Task: among 10 crystals that contain phosphorus, identify one whose bulk modulus is 53.99 GPa to within 1.00 GPa. The bulk modulus is obtained with PET-OMat-S calculations in UPET, one crystal at a time. The following table lists the volume per atom for each candidate, taken from earlier calculations.

| candidate | volume per atom (Å³) |
|---|---|
| In3SbAsP (P3m1) | 30.78 |
| Al5GaSbP5 (Cm) | 22.20 |
| In4BiSbP2 (Pmm2) | 32.06 |
| Al4In2As5P (Cm) | 24.85 |
| AlIn2BP4 (Cm) | 20.76 |
| Al4GaAsP4 (Cm) | 21.38 |
| Ba2Pd4Si3P (P4mm) | 20.21 |
| Al3In3SbAs2P3 (Pm) | 25.71 |
| FeMoPbP (Pm) | 16.76 |
| AlIn2SbP2 (Imm2) | 27.48 |

In earlier results for crystals that contain phosphorus, the volume per atom and bulk modulus mostly move in opposite directions, a larger volume per atom going with a lower bulk modulus. This shapes the choice.

The first candidate is AlIn2BP4. Its bulk modulus comes out at 75.63 GPa.

Above target, so the next candidate has a larger volume per atom. This is AlIn2SbP2, at 27.48 Å³, giving 54.41 GPa.

That matches the target within the tolerance, and the search is complete after two runs.